Finding the pressure at which TiMoN2 (P-3m1) reaches a given minimum optical phonon frequency

Calculations with PBEsol in Quantum ESPRESSO are used to find a pressure for TiMoN2 (P-3m1). At that setting, the minimum optical phonon frequency should equal 251 cm⁻¹ within 1 cm⁻¹. Calculations are available only at the following settings: 0, 5, 10 and 15 GPa.

The first run, at 0 GPa, gives 234 cm⁻¹. The value from the first run is too low. That run used the outermost setting, so nothing lies further in that direction. We therefore turn to 10 GPa, and obtain 246 cm⁻¹. A straight line through the last two runs reaches the target at about 14.2 GPa. The nearest available setting is 15 GPa. It gives 251 cm⁻¹. The target of 251 cm⁻¹ is thus met. The search required three runs.

For reference, the runs are listed below in the order in which they were made.

```
pressure (GPa)	min. optical phonon at Γ (cm⁻¹)
0	234
10	246
15	251
```